For NbSiAs (P4/nmm), we search for the thickness of a film with (100) faces that brings the density of states near the Fermi level to 0.51 states/eV per atom, within 0.02 states/eV per atom. Each run uses PBEsol in VASP. The available runs use 5.2, 6.9, 8.7 and 10.4 Å, and nothing lies in between.

At 6.9 Å, the first calculation yields 0.61 states/eV per atom. Too high, and with only one run we cannot yet choose a direction. At 8.7 Å, the second run yields 0.50 states/eV per atom. This meets the target of 0.51 states/eV per atom within the tolerance, after two runs in total.